This search looks for a formation energy of -2.05 eV/atom, within 0.10 eV/atom, among 10 crystals of three elements. Each candidate is calculated in turn with PW91 in SIESTA 5.4.2. Earlier calculations give the mean nearest-neighbour distance of each candidate, as listed below.

```
candidate          mean nearest-neighbour distance (Å)
Si5Ge8Sn3 (Pmm2)                                  2.51
TiCu9Pt2 (P4/mmm)                                 2.62
Ba2SO5 (C2/m)                                     1.87
NbW2O8 (Cmmm)                                     1.95
ScIn3O6 (Cm)                                      2.10
Si2GeSn2 (R3m)                                    2.58
Li18Si3Ge5 (P3m1)                                 2.58
YSc2N3 (P-3m1)                                    2.31
LaPd2As2 (P4/mmm)                                 2.74
Si5Ge8Pb3 (Pmm2)                                  2.53
```

In earlier results for crystals of three elements, a larger mean nearest-neighbour distance usually accompanies a higher formation energy. Candidates are chosen with this in mind.

TiCu9Pt2 is calculated first. The result is -0.08 eV/atom. This exceeds the target. The next candidate has a smaller mean nearest-neighbour distance. We choose NbW2O8, with 1.95 Å, which yields -2.30 eV/atom. A linear estimate from the last two results suggests a mean nearest-neighbour distance near 2.03 Å. The closest remaining candidate is ScIn3O6, with 2.10 Å. Its result is -2.03 eV/atom. With this result inside the tolerance, the search identifies this crystal and stops.